### Which pressure gives LiInO (C2/m) the volume per atom we want

I search for the pressure that gives LiInO (C2/m) a volume per atom of 15.29 Å³, within 0.09 Å³. The runs use r2SCAN in the unnamed code. Keep in mind that the setup allows 0, 2, 4 and 8 GPa and nothing else.

The first result, at 0 GPa, is 16.36 Å³. At this point the result is too high, and pressure lowers the volume per atom. That points to 2 GPa, and the run there gives 15.81 Å³. From the last two runs, a linear estimate gives about 3.9 GPa. The nearest available setting is 4 GPa, and there I get 15.34 Å³. It falls within the tolerance, which ends the search after three runs.